Among 12 crystals that contain tungsten, one with a density of states near the Fermi level of 0.712 states/eV per atom is sought, within 0.020 states/eV per atom. The density of states near the Fermi level comes from r2SCAN runs in VASP, one candidate after the other. Structures had been relaxed with LDA before these calculations.

Known mean atomic mass of the candidates:

```json
[
  {"candidate": "CrWMo2N4", "structure": "P-3m1", "mean atomic mass (u)": 60},
  {"candidate": "HfNb2WN4", "structure": "P2/m", "mean atomic mass (u)": 76},
  {"candidate": "Au4WO4", "structure": "I4/mmm", "mean atomic mass (u)": 115},
  {"candidate": "WMoO5", "structure": "Amm2", "mean atomic mass (u)": 51},
  {"candidate": "FeW3", "structure": "R-3m", "mean atomic mass (u)": 152},
  {"candidate": "TaV2W3", "structure": "Cmmm", "mean atomic mass (u)": 139},
  {"candidate": "RuWSi4", "structure": "C2/m", "mean atomic mass (u)": 66},
  {"candidate": "TaCrWC", "structure": "P-3m1", "mean atomic mass (u)": 107},
  {"candidate": "Nb2W3Mo2", "structure": "C2/m", "mean atomic mass (u)": 133},
  {"candidate": "WClO2", "structure": "P4/mmm", "mean atomic mass (u)": 63},
  {"candidate": "TaCuRh3W", "structure": "R3m", "mean atomic mass (u)": 123},
  {"candidate": "TiWO4", "structure": "I-4m2", "mean atomic mass (u)": 49}
]
```

Earlier results for crystals that contain tungsten show that those with a higher mean atomic mass mostly have a higher density of states near the Fermi level. This guides the choice of candidate. First: TiWO4. Result: 0.277 states/eV per atom. That is too low, so the next candidate has a higher mean atomic mass: TaCuRh3W, at 123 u. It gives 1.012 states/eV per atom. Since the value is too high, HfNb2WN4 is tried next for its lower mean atomic mass of 76 u. It gives 0.433 states/eV per atom. Linear estimate: a mean atomic mass of about 99 u. Nearest remaining candidate: TaCrWC, at 107 u. Result: 0.722 states/eV per atom. This is the crystal that was looked for, so the search ends.